Finding the biaxial strain in the (100) plane that gives Nb2Co7 (C2/m) a target density of states near the Fermi level

Calculations with PBEsol in VASP are used to find the biaxial strain in the (100) plane at which Nb2Co7 (C2/m) has a density of states near the Fermi level of 1.410 states/eV per atom, within 0.006 states/eV per atom. The set of permitted settings is limited to -1.6, -0.8, 0, +0.8 and +1.6 %.

The initial run is made at −0.8 % and gives 1.516 states/eV per atom.

This is too high, and one run does not show which way to go. A second run at 0 % gives 1.489 states/eV per atom.

From the last two runs, a linear estimate places the target at about +2.34 %. At +1.6 %, the nearest setting available, the result is 1.410 states/eV per atom.

The result matches the target 1.410 states/eV per atom within the tolerance, so no further runs are needed.

All runs from the steps above are collected in the following table in chronological order.

| strain (%) | DOS within 0.2 eV of the Fermi level (states/eV per atom) |
|---|---|
| −0.8 | 1.516 |
| 0 | 1.489 |
| 1.6 | 1.410 |